This section seeks the thickness of a film with (001) faces at which InCl (Cmcm) attains a band gap of 2.05 eV, to within 0.01 eV, using PBE as implemented in GPAW. The crystal structures used in these calculations had previously been relaxed with r2SCAN. Calculations are available only at 6.7, 9, 11.2 and 13.4 Å, so the answer can be given only in terms of these settings.

The first setting tried is 11.2 Å, which gives 1.78 eV. This value is below the target, and to find out which way to proceed a second run is made at 6.7 Å, which gives 2.05 eV. No further calculation is required, as this result already lies within the tolerance.